For NaSb (P2_1/c), the question is which strain along [100] under uniaxial stress gives a volume per atom of 30.517 Å³, to within 0.030 Å³. It is answered with PBE calculations in VASP. The available settings are limited to -3, -1.5, 0, +1.5 and +3 %.

First run: 30.371 Å³ at 0 %. Current value: too low. As stretching a crystal usually gives it more volume, the search turns to +1.5 %, which returns 30.528 Å³. The result is close enough to the target, and no further runs are needed. Between the runs, exactly 30.517 Å³ corresponds to about +1.39 % by interpolation.